At which share of Ge replaced by Si does the mean nearest-neighbour distance of Ge5Sn3 (R3) reach 2.486 Å, within 0.006 Å? To answer this, calculations with SevenNet-0 in SevenNet 0.13.0 are run at several settings. A run is possible at each of 0, 20, 60, 80 and 100 %, and these are the only settings we can use.

We begin at 20 %, where the calculation yields 2.553 Å. The value so far lies above the target. Since one run cannot show the direction to go, we try 80 % next and obtain 2.515 Å. The previous step moved toward the target without reaching it. We therefore continue to 100 %, where the result is 2.489 Å. With this result inside the tolerance, the search stops, having taken three runs in total.